The objective is a transverse strain of 0.19 % for V2WMoS8 (P-6m2), to within 0.04 %, by adjusting the strain along [1-100] under uniaxial stress. Each run is a PBE+D3(BJ) calculation in the unnamed code. Calculations are available only at the following settings: -2, -1, +1 and +2 %.

An initial run is made at +2 % and gives -0.35 %. The value so far is too low. Since a crystal that is stretched in one direction usually shrinks across it, the next run uses -1 %, which gives 0.19 %. This meets the tolerance, and the search is complete after two runs.